### Picking a crystal by its Fermi velocity from crystals that contain iron

Here the search runs over crystals, not settings: 8 crystals that contain iron, each calculated in turn with rev-vdW-DF2 in VASP, until one has a Fermi velocity of 3.17 ×10⁵ m/s within 0.05 ×10⁵ m/s. Before these calculations, the structures had been relaxed with a different method, PBEsol. Here are the candidates with their known mean atomic mass:

```
candidate         mean atomic mass (u)
Fe3Sn (Fm-3m)                       72
MnFeNiPt (P4mm)                     91
FeCoNiPt (Pmmm)                     92
FeCoNi (P3m1)                       58
FeCo3 (P4/mmm)                      58
Fe2GeP (P-6m2)                      54
Fe2CoNi (P4/mmm)                    57
Fe2AsBr (P-6m2)                     67
```

We can use a trend from earlier results: in crystals that contain iron, a higher mean atomic mass usually comes with a higher Fermi velocity. The first candidate is FeCoNi, with a Fermi velocity of 2.38 ×10⁵ m/s. This lies below the target. A crystal with a higher mean atomic mass comes next, namely Fe3Sn (72 u), and the result is 3.15 ×10⁵ m/s. This is the crystal we were looking for.